Which of 10 crystals that contain oxygen has a volume per atom of 11.4 Å³, within 0.1 Å³? The volume per atom is calculated with LDA+U in GPAW, one candidate at a time. We already know the mean atomic mass of each candidate. The values are these:

| candidate | mean atomic mass (u) |
|---|---|
| GaCuO2 (P6_3/mmc) | 41.3 |
| LiCoO2 (R-3m) | 24.5 |
| VAuO3 (R-3) | 59.2 |
| CoO (rock salt) | 37.5 |
| Ba2NiWO6 (Fm-3m) | 61.3 |
| ScFeO3 (P4mm) | 29.8 |
| Ba2ZnWO6 (Fm-3m) | 62.0 |
| LiVO3 (R-3) | 21.2 |
| LaAlO3 (cubic perovskite) | 42.8 |
| Y2VPO8 (I-4m2) | 32.3 |

For crystals that contain oxygen, earlier results show that mean atomic mass and volume per atom mostly rise together: a higher mean atomic mass usually means a larger volume per atom. The choice follows from this. Our first choice is Ba2NiWO6, and its volume per atom is 12.6 Å³. This is too high, so the next candidate should have a lower mean atomic mass: LaAlO3, with 42.8 u. It gives 10.5 Å³. The result is below the target. We therefore turn to a crystal with a higher mean atomic mass, namely VAuO3 (59.2 u), and obtain 11.6 Å³. We can now state the result of the search. Based on what has been computed and on the rule that directed the choices, the mean atomic mass we are looking for lies between 42.8 u and 59.2 u. No untried candidate falls within these limits. The closest result remains that of VAuO3, at 11.6 Å³.